Our task is to find the biaxial strain in the (010) plane that brings the volume per atom of Si2GeC (Cm) to 14.99 Å³, within 0.02 Å³. Each trial is a calculation with PBEsol, run in VASP 6.6.1. Only a fixed set of settings can be run: -2.4, -1.2, 0, +1.2 and +2.4 %.

The search begins at 0 %, and this run gives 14.92 Å³. Here the result is too low. Since stretching a crystal usually gives it more volume, we can tell where to look rather than guess. The next run uses +2.4 %, and it yields 15.17 Å³. The last two runs define a straight line. It meets the target at about +0.7 %, so we take the nearest setting, +1.2 %. The result is 14.98 Å³. The result lies within the tolerance, so no further runs are needed.